Target: a density of 6.544 g/cm³ within 0.100 g/cm³, among 10 crystals of two elements. Each candidate is calculated in turn with PBE+D3(BJ) in GPAW 26.7.0. The table gives the mean atomic mass, already known, for every candidate.

| candidate | mean atomic mass (u) |
|---|---|
| CuI (P4/nmm) | 95.22 |
| BiSe2 (P6_3/mmc) | 122.31 |
| P2Te3 (Pnma) | 88.95 |
| CdO (P4/nmm) | 64.20 |
| VS2 (CdI2 type) | 38.35 |
| InSe (rock salt) | 96.90 |
| GeC3 (P-6m2) | 27.17 |
| Se8S (P1) | 73.76 |
| SnSb (rock salt) | 120.23 |
| SnC3 (Pmm2) | 38.69 |

In earlier results for crystals of two elements, the density is mostly higher where the mean atomic mass is higher. Candidates are chosen accordingly.

1. The first candidate is VS2, with a density of 3.978 g/cm³.
2. To bring the value up, InSe with a higher mean atomic mass (96.90 u) is calculated next: 6.495 g/cm³.

The value falls inside the tolerance, so the search stops with this crystal.